I search for the biaxial strain in the (0001) plane that brings the density of CdHgSeS (P3m1) to 6.29 g/cm³ ± 0.01 g/cm³, calculating with MACE-MPA-0 in MACE. The settings I can compute are limited to -2.4, -1.6, -0.8 and 0 %.

The first run, at 0 %, gives 6.15 g/cm³.

So far the result is too low. Because stretching a crystal usually lowers its density, the next run used -0.8 %. It gives 6.21 g/cm³.

A straight line through the last two runs reaches the target at about -1.87 %. The nearest available setting is -1.6 %, which gives 6.27 g/cm³.

That moved toward the target without reaching it. The next run is further on, at -2.4 %, and gives 6.33 g/cm³.

I found no setting that works. The target of 6.29 g/cm³ lies between the results for -2.4 % and -1.6 %, which are neighbours in the list, yet both miss the tolerance. Closest: -1.6 %, with 6.27 g/cm³. Linear interpolation puts the target near -1.87 %.